Here the question is which of 8 bismuth-doped crystals reaches a change in volume per atom of 4.554 % within 0.300 %, answered by calculating one candidate at a time with MACE-MPA-0 in MACE.

Each candidate's distance to the site's neighbours has been obtained in earlier calculations. The values are summarised in the following table.

```
candidate    crystal structure                      defect  mean distance to neighbours (Å)
Al                         hcp  Bi-doped, cell of 48 atoms                           3.0210
GeO2                  P4_2/mnm  Bi-doped, cell of 24 atoms                           2.1178
Si2GeN4                 P2_1/m  Bi-doped, cell of 28 atoms                           2.0939
MgCdS2                     R3m  Bi-doped, cell of 28 atoms                           2.8021
CdHg3Te2Se2               Cmm2  Bi-doped, cell of 32 atoms                           2.8614
SiGe2Pb                  P-4m2  Bi-doped, cell of 32 atoms                           2.7694
Ru4Si3Ge                    R3  Bi-doped, cell of 32 atoms                           2.8662
ZnAg2GeTe4                 I-4  Bi-doped, cell of 32 atoms                           2.7878
```

In earlier results for bismuth-doped crystals, a larger distance to the site's neighbours usually came with a smaller change in volume per atom. Candidates were selected with this in mind.

1. The first candidate is Bi-doped CdHg3Te2Se2, with a calculated change in volume per atom of 0.235 %.
2. Since the value is below the target, the next choice is Bi-doped GeO2, whose distance to the site's neighbours is smaller at 2.1178 Å. The result is 7.176 %.
3. Too high. A crystal with a larger distance to the site's neighbours is chosen, Bi-doped SiGe2Pb (2.7694 Å), and gives 3.152 %.

Based on the results so far and the rule guiding the search, the sought crystal should have a distance to the site's neighbours between 2.1178 Å and 2.7694 Å. None of the untried candidates falls in this interval, so the search ended without a match after three runs. The closest result was that of Bi-doped SiGe2Pb, at 3.152 %.